Among 16 crystals of space group R3m, one is sought whose elastic constant C13 equals 106.66 GPa to within 4.00 GPa. Calculations with SevenNet-l3i5+D3(BJ) in SevenNet 0.13.0 are made for a single candidate at a time. The candidates and their mean nearest-neighbour distance, as obtained in earlier calculations, are tabulated below.

| candidate | mean nearest-neighbour distance (Å) |
|---|---|
| ZnAlTlO4 | 1.97 |
| ZnInTlO4 | 2.10 |
| ScZnTlO4 | 2.07 |
| ZnCdSe2 | 2.51 |
| ZrSi4C5 | 1.91 |
| MgCd4O5 | 2.14 |
| MgZn3CdO5 | 2.00 |
| Mg2PI | 2.52 |
| BiSbSe3 | 2.87 |
| YSc5In2N8 | 2.28 |
| Cs2HfI3Cl3 | 2.91 |
| BiSbS3 | 2.73 |
| Zn3AlGaO6 | 1.95 |
| In2CS | 2.28 |
| BiSbTe3 | 3.06 |
| LuScO3 | 2.09 |

In earlier work on crystals of space group R3m, those with a larger mean nearest-neighbour distance were mostly found to have a lower elastic constant C13. Candidates are picked with this in mind.

Starting with BiSbSe3 gives an elastic constant C13 of 28.51 GPa. Since the result is below the target, ZnInTlO4 is chosen next for its smaller mean nearest-neighbour distance of 2.10 Å. Its result is 93.07 GPa. A straight line through the two most recent results gives an estimated mean nearest-neighbour distance of 1.94 Å for the target. Zn3AlGaO6, whose mean nearest-neighbour distance of 1.95 Å is the nearest available, gives 108.98 GPa. With this the search is complete after three runs: this is the crystal required.